The goal is a density of 4.07 g/cm³ for TiSi2 (Fddd), within 0.04 g/cm³. We vary the pressure and calculate each setting with PBE in the unnamed code. We can run the calculations only at 0, 3, 7, 15, 30, 50 and 75 GPa.

We begin with 3 GPa, which gives 4.15 g/cm³. So far the result is too high. We know that pressure raises the density, so the next run uses 0 GPa and gives 4.06 g/cm³. With this result inside the tolerance, the search is complete. To hit 4.07 g/cm³ exactly, interpolation between the runs points to about 0.33 GPa.